## Crystals that contain chlorine: screening by volume per atom

Calculations with MACE-MPA-0 in MACE are used to identify, among 13 crystals that contain chlorine, a crystal with a volume per atom of 20.1 Å³, within 1.0 Å³. Candidates are taken one at a time. The candidates and their known mean atomic mass are listed below.

| candidate | structure | mean atomic mass (u) |
|---|---|---|
| Sr2Hf2SiCl5 | Immm | 74 |
| ZnPbCl6 | R-3 | 61 |
| LiYNCl | R3m | 36 |
| Al2PCl | Pmn2_1 | 30 |
| CuCl | zinc blende | 49 |
| Cs2Sn2I3Cl3 | P-4m2 | 99 |
| CeClO | P4/nmm | 64 |
| Rb5ICl4 | P4/mmm | 70 |
| Cs3ICl2 | P-6m2 | 99 |
| Na2Li4MnCl8 | I4/mmm | 27 |
| La6In8ICl | I4/m | 120 |
| NaTlCl3 | Fm-3m | 67 |
| Cs4VBiCl12 | R-3m | 68 |

Earlier results for crystals that contain chlorine show that a higher mean atomic mass mostly goes with a larger volume per atom. This tendency guided the choice of candidates. The search begins with La6In8ICl, which gives 29.4 Å³. To lower the result, a candidate with a lower mean atomic mass is selected: Cs3ICl2 (99 u), giving 48.3 Å³. For Cs3ICl2, the value departs from the target against the expected trend. This shows that other factors besides the mean atomic mass play a part. The search continues. Since the result is too high, Na2Li4MnCl8 is chosen next for its lower mean atomic mass of 27 u. Its calculated value is 20.7 Å³. This crystal is therefore the one sought.